At which biaxial strain in the (110) plane does the density of Sr3Fe2O6 (I4/mmm) come to 4.90 g/cm³, within 0.02 g/cm³? We answer this with calculations using rigid-ion Morse in LAMMPS. The settings available for the runs were -2.4, -1.2, 0, +1.2 and +2.4 %, and no others.

Our first run is at -2.4 %, and it comes out at 5.29 g/cm³.

The value so far is too high. Since stretching a crystal usually lowers its density, the next setting should lie on the side that corrects this, so we try -1.2 %, which gives 5.19 g/cm³.

Drawing a straight line through the last two results, we expect the target at about +2.3 %. The nearest setting we can use is +2.4 %. It gives 4.90 g/cm³.

The result is within the tolerance, so the search is complete after three runs in total.